The strain along [100] under uniaxial stress is sought at which the volume per atom of AlBP2 (P-4m2) comes to 15.978 Å³, within 0.020 Å³. The volume per atom is calculated with PBE+D3 in VASP 6.6.1. Given: calculations can be carried out at -2, -1, 0, +1 and +2 % and at no intermediate or further setting.

First run, at 0 %: 15.773 Å³. The value so far is too low. Since stretching a crystal usually gives it more volume, the next setting is +2 %, on the side this indicates. It gives 15.983 Å³. The result lies within the tolerance around the target 15.978 Å³. The search stops after two runs.